This section follows a search through 11 crystals that contain aluminium for a formation energy of -0.831 eV/atom, with a tolerance of 0.060 eV/atom, where each candidate was calculated in turn with PBEsol in VASP 6.6.1. Earlier calculations give the volume per atom of every candidate, and these values are collected in the following table.

<table>
<tr><th>candidate</th><th>structure</th><th>volume per atom (Å³)</th></tr>
<tr><td>ScAl2GaN4</td><td>P3m1</td><td>11.602</td></tr>
<tr><td>Sc2AlN3</td><td>R3</td><td>12.199</td></tr>
<tr><td>LaAl2Cu3O6</td><td>C2/m</td><td>12.067</td></tr>
<tr><td>Y2AlP3</td><td>P-6m2</td><td>20.434</td></tr>
<tr><td>AlGa3P4</td><td>P3m1</td><td>20.188</td></tr>
<tr><td>Mg7Al</td><td>P-6m2</td><td>21.558</td></tr>
<tr><td>TiAl2</td><td>Cmmm</td><td>15.572</td></tr>
<tr><td>ScAl2GaN4</td><td>P-42m</td><td>11.608</td></tr>
<tr><td>V4Al2CO</td><td>P-3m1</td><td>11.471</td></tr>
<tr><td>Mn2AlW</td><td>Heusler</td><td>12.420</td></tr>
<tr><td>Al2GaInN4</td><td>Pm</td><td>11.870</td></tr>
</table>

The choice of candidates was guided by a trend seen earlier for crystals that contain aluminium: where the volume per atom is larger, the formation energy is mostly higher as well.

The first candidate is Mn2AlW, whose formation energy comes out as -0.243 eV/atom.

To bring the value down, the search moves to a smaller volume per atom and takes V4Al2CO (11.471 Å³), which gives -0.821 eV/atom.

This crystal meets the target within the tolerance and ends the search.